Task: find the strain along [010] under uniaxial stress that gives MgZnO2 (Cm) a uniaxial stress of -3.2 GPa, within 0.3 GPa. The answer comes from SevenNet-0 calculations done in SevenNet. The available settings are -2.4, -1.2, +1.2 and +2.4 %, and no others can be run.

Starting at -1.2 %, the calculation gives -1.5 GPa. The current result is too high, and more stretching needs more tensile stress. The search therefore continues with -2.4 %, which gives -3.0 GPa. That lies within the tolerance around the target of -3.2 GPa. The search stops here.